The task: find, among 11 films that contain nitrogen, a crystal whose band gap is 0.549 eV within 0.100 eV. We run PBEsol in GPAW, one candidate at a time. Earlier calculations provide the mean nearest-neighbour distance for every candidate, listed in the following table.

| candidate | crystal structure | film | mean nearest-neighbour distance (Å) |
|---|---|---|---|
| Al3AsN2(11-20) | P3m1 | 6.5 Å | 1.95 |
| InAlN2(010) | Pna2_1 | 6.6 Å | 1.90 |
| MoN(10-10) | NiAs type | 10.0 Å | 2.11 |
| SiGeN2O(100) | P2_1 | 19.2 Å | 1.70 |
| TaN(10-10) | P-62m | 16.5 Å | 2.08 |
| BN(10-10) | wurtzite | 11.0 Å | 1.51 |
| Nb2CN(100) | Imm2 | 4.5 Å | 2.09 |
| LuCuIN(11-20) | P3m1 | 5.6 Å | 2.10 |
| CrN(110) | rock salt | 4.3 Å | 1.99 |
| LaVN2F2(110) | Imma | 8.0 Å | 1.87 |
| YInN2(110) | P4/mmm | 7.1 Å | 2.32 |

Among films that contain nitrogen, a larger mean nearest-neighbour distance has mostly gone with a smaller band gap in earlier results. That guides which candidate we try.

The first calculation, for Nb2CN(100), gives a band gap of 0.000 eV.

That is too low, so the next pick has a smaller mean nearest-neighbour distance: CrN(110), at 1.99 Å. It gives 0.000 eV.

The result falls short, so we pick InAlN2(010), whose mean nearest-neighbour distance is smaller at 1.90 Å. We get 1.300 eV.

A linear estimate through the last two points suggests a mean nearest-neighbour distance near 1.95 Å. Al3AsN2(11-20), with 1.95 Å, is the nearest candidate left, and it gives 0.482 eV.

That matches the target 0.549 eV within the tolerance, so this is the crystal we wanted.